The task is to find the biaxial strain in the (100) plane at which Li2FeO3 (Cmc2_1) has a band gap of 0.81 eV. A result within 0.01 eV counts. We use r2SCAN in VASP. A note on structures. These were relaxed with PBEsol before the calculations here. Runs are possible at -1, 0, +1 and +2 %, and at no other setting.

We start at 0 %. The result is 0.74 eV. We are too low, and one point says nothing about the slope. Next we run at -1 %, and get 0.70 eV. A linear estimate from the last two runs puts the target near +1.8 %. We take the closest setting we have, +2 %. The result is 0.83 eV. Now the target is bracketed. It falls between the values at 0 % and +2 %. We run at +1 %, in between. The result is 0.78 eV. The search ends without a match. Settings +1 % and +2 % are neighbours, and the target of 0.81 eV falls between their results. Neither result is close enough. The nearer one is +2 %, at 0.83 eV. Drawing a straight line between them, we would expect the target at about +1.6 %.